Among 11 crystals that contain potassium, we look for one with a band gap of 6.237 eV within 0.200 eV. PBEsol calculations in FLEUR MaX-R8.1 handle one candidate after the other. A prior relaxation with r2SCAN provides the crystal structures for these calculations.

The following table gives the known mean atomic mass for all candidates.

```
candidate                  mean atomic mass (u)
KF (rock salt)                            29.05
K2PdCl4 (P4/mmm)                          46.63
KInS2 (R-3m)                              54.51
KPbBr3 (cubic perovskite)                 97.20
KAu (CsCl type)                          118.03
KLaTi2O6 (P4/mmm)                         36.97
CsKF2 (P4/mmm)                            52.50
K2NaAlF6 (Fm-3m)                          24.22
K4Br2O (I4/mmm)                           47.46
K2HgO2 (I4/mmm)                           62.16
KPb2 (cubic Laves)                       151.17
```

In earlier results, crystals that contain potassium whose mean atomic mass is higher mostly show a band gap that is smaller. The choice of candidates relies on this.

For KPbBr3, the first candidate, the calculation yields 1.552 eV.

Since the value is too low, we move to a lower mean atomic mass and calculate K2NaAlF6 (24.22 u), which yields 7.150 eV.

A straight line through the last two results puts the target at a mean atomic mass of about 36.12 u. Among the remaining candidates, KLaTi2O6 comes nearest (36.97 u), and it gives 1.821 eV.

The last two results, joined by a straight line, point to a mean atomic mass of about 26.40 u. Of the candidates left, KF lies closest with 29.05 u. It gives 6.109 eV.

This is the crystal the search looks for, so the search stops.